Question: at which biaxial strain in the (11-20) plane does the band gap of Zn4SeS3 (P3m1) reach 1.23 eV, within 0.01 eV? Answered by calculations with LDA in PySCF. The crystal structures were relaxed beforehand with PBEsol. Available settings for the runs: 0, +0.5, +1 and +1.5 %. No other values can be run.

The first calculation, at 0 %, yields 1.37 eV.
The starting setting was the end of the available range, and its value was too high. The search can move in one direction only. Next: +0.5 %, giving 1.30 eV.
Straight-line estimate: +1.00 %. Next run at the nearest available setting, +1 %. Result 1.23 eV.
That meets the target 1.23 eV within tolerance. Search stopped after three runs.

The table gives every run in order of execution.

```
strain (%)	band gap (eV)
0	1.37
0.5	1.30
1	1.23
```